One by one, 13 crystals of the CsCl type are calculated with PBE in GPAW 26.7.0, with the goal of finding an elastic constant C44 of 78.33 GPa within 3.00 GPa.

The mean nearest-neighbour distance of every candidate is already known from earlier calculations and is collected below.

```json
[
  {"candidate": "RbI", "mean nearest-neighbour distance (Å)": 3.89},
  {"candidate": "LuAg", "mean nearest-neighbour distance (Å)": 3.09},
  {"candidate": "AgPb", "mean nearest-neighbour distance (Å)": 3.17},
  {"candidate": "ZnNi", "mean nearest-neighbour distance (Å)": 2.50},
  {"candidate": "LiAu", "mean nearest-neighbour distance (Å)": 2.72},
  {"candidate": "FePt", "mean nearest-neighbour distance (Å)": 2.65},
  {"candidate": "CaIn", "mean nearest-neighbour distance (Å)": 3.34},
  {"candidate": "CdPd", "mean nearest-neighbour distance (Å)": 2.83},
  {"candidate": "KCl", "mean nearest-neighbour distance (Å)": 3.31},
  {"candidate": "ScCd", "mean nearest-neighbour distance (Å)": 3.06},
  {"candidate": "NiB", "mean nearest-neighbour distance (Å)": 2.18},
  {"candidate": "CuPd", "mean nearest-neighbour distance (Å)": 2.61},
  {"candidate": "LiAg", "mean nearest-neighbour distance (Å)": 2.76}
]
```

Within crystals of the CsCl type, earlier results link a larger mean nearest-neighbour distance to a lower elastic constant C44 in most cases, which offers a guide for the search.

A first calculation on AgPb yields 12.57 GPa. Since the value is too low, we move to a crystal with a smaller mean nearest-neighbour distance, namely ZnNi at 2.50 Å. Its result is 108.03 GPa. The last two results, joined by a straight line, point to a mean nearest-neighbour distance of about 2.71 Å. We take LiAu, whose mean nearest-neighbour distance of 2.72 Å is closest, and obtain 38.43 GPa. Fitting a straight line to the last two results places the target at a mean nearest-neighbour distance of about 2.59 Å. Among those left, CuPd with 2.61 Å comes closest, and the calculation returns 89.53 GPa. A straight line through the last two results puts the target at a mean nearest-neighbour distance of about 2.63 Å. Among the remaining candidates, FePt comes nearest, at 2.65 Å, and it gives 79.79 GPa. That crystal meets the target within the tolerance, so the search concludes here, having taken five runs.